### Locating a crystal of a given minimum direct gap among crystals of three elements

Which of 8 crystals of three elements reaches a minimum direct gap of 3.66 eV within 0.06 eV? We answer this by calculating each candidate in turn with PBEsol in ABINIT 10.8.3.

The following table collects the formation energy of the candidates, taken from earlier calculations.

| candidate | structure | formation energy (eV/atom) |
|---|---|---|
| ZrHf2O6 | P-3m1 | −3.53 |
| Al4AsP3 | R3m | −0.54 |
| NaCu3O2 | R-3m | −0.61 |
| Si3Sn2C5 | R3m | 0.30 |
| NbGaO4 | P-4m2 | −2.31 |
| SiSn3O8 | R-3 | −1.81 |
| ScInO3 | R3c | −2.59 |
| SrSnO3 | R-3c | −2.29 |

The search draws on earlier results for crystals of three elements, in which the minimum direct gap is mostly smaller where the formation energy is higher. The search starts with SrSnO3 and yields 2.05 eV. Too low. The next candidate, ZrHf2O6, has a lower formation energy (−3.53 eV/atom) and yields 3.67 eV. This crystal is the one the search looks for, so it ends here.